Which of the crystals that contain indium has the wanted band gap?

The goal here is to find, among 12 crystals that contain indium, a crystal with a band gap of 1.724 eV, within 0.090 eV. Each candidate is calculated separately with r2SCAN in GPAW 26.7.0. Note the two steps: the structures were relaxed with LDA, and the properties were calculated afterwards with a different method. The table below lists the mean atomic mass of each candidate, which is already known.

```
candidate	structure	mean atomic mass (u)
GaInSb2	P3m1	107.0
Ga3InAs3P	Pm	72.5
GaInAs2	P-4m2	83.6
GaIn5P6	Pm	69.1
ScInSe3	P6_3/mmc	79.3
Ga5InSbN5	P3m1	54.6
AlGa2InS6	R3	47.4
AlGa2InO6	R3	37.7
Ga5InN6	P-3m1	45.6
YScIn2N4	P2/m	52.4
YScGaInN4	P2/m	46.8
InBAs2	R3m	68.9
```

For crystals that contain indium, a higher mean atomic mass has mostly gone together with a smaller band gap in earlier results, and this helps us decide which candidate to try. A first calculation for GaInAs2 gives 0.520 eV. That is too low. Moving to a lower mean atomic mass, we take Ga5InSbN5, whose mean atomic mass is 54.6 u. Its result is 0.000 eV. Against the rule of thumb, Ga5InSbN5 took us further from the target. The mean atomic mass is clearly not the only factor, so the search continues. Since the result is below the target, we look for a lower mean atomic mass. AlGa2InO6, at 37.7 u, gives 3.617 eV. The linear estimate from the last two results is a mean atomic mass of about 46.5 u. The closest remaining candidate is YScGaInN4, with 46.8 u, and it yields 1.957 eV. From a linear estimate, a mean atomic mass of about 48.1 u should hit the target. Of the remaining crystals, AlGa2InS6 is closest at 47.4 u, and its result is 1.753 eV. That is close enough to 1.724 eV, and the search among the crystals is complete.